This search goes through 10 crystals with the zinc-blende structure to find one with a band gap of 0.84 eV, within 0.10 eV. Candidates are calculated one by one with vdW-DF-C09, using SIESTA. The mean atomic mass is known for all candidates and is given below.

```
candidate  mean atomic mass (u)
CdSe                         96
GaBi                        139
TaC                          96
AlN                          20
InP                          73
InN                          64
MoC                          54
BeSe                         44
MgSe                         52
SnC                          65
```

For crystals with the zinc-blende structure, earlier results give a useful rule: when the mean atomic mass is higher, the band gap is mostly smaller. The choice below follows this rule.

The first candidate is AlN. Its band gap comes out as 3.25 eV.

Too high. Following the rule of thumb, we pick InP, with a higher mean atomic mass of 73 u. The result is 0.51 eV.

Linear estimate from the last two results: mean atomic mass about 67 u. The nearest remaining candidate, SnC at 65 u, gives 0.78 eV.

The value is within the tolerance. This crystal is therefore the one sought, and the search ends after three runs.